Screening the band gap of crystals of four elements

Among 12 crystals of four elements, we seek one whose band gap is 1.203 eV within 0.100 eV, calculating candidates one by one with HSE12 in VASP. All structures were first relaxed with r2SCAN and then used for these calculations. Known values of mean atomic mass for the candidates are as follows.

| candidate | structure | mean atomic mass (u) |
|---|---|---|
| In4CdP4Se | R3m | 77.5 |
| Ni4WMo3O16 | C2 | 40.1 |
| AlCd2AgSe4 | Pmm2 | 84.4 |
| InGaZnO4 | R3m | 44.8 |
| MgSnAsP | I2_12_12_1 | 62.2 |
| Cu2HgGeS4 | I-42m | 66.1 |
| Ni4WMo3S16 | C2 | 50.8 |
| AlCuTeS | P-4 | 62.5 |
| AlCd2AgSe4 | I-42m | 84.4 |
| Cu2HgGeTe4 | I-42m | 113.8 |
| Cu2HgSnSe4 | I-42m | 95.3 |
| MgAl2AgAu2 | P-3m1 | 96.7 |

For crystals of four elements, earlier results link a higher mean atomic mass with a smaller band gap in most cases, which indicates where to look next. For Ni4WMo3S16, the first candidate, the result is 0.000 eV. Since the result falls short of the target, the next choice is Ni4WMo3O16, whose mean atomic mass of 40.1 u is lower. It yields 3.486 eV. Following a straight line through the two latest results, the target lies at a mean atomic mass near 47.1 u, so InGaZnO4 (44.8 u), the nearest remaining candidate, is tried and gives 3.467 eV. At this point the search is closed without a result. Its guiding rule and the values obtained so far require mean atomic mass between 44.8 u and 50.8 u. The untried candidates all lie outside this window. The nearest computed value was Ni4WMo3S16's, at 0.000 eV.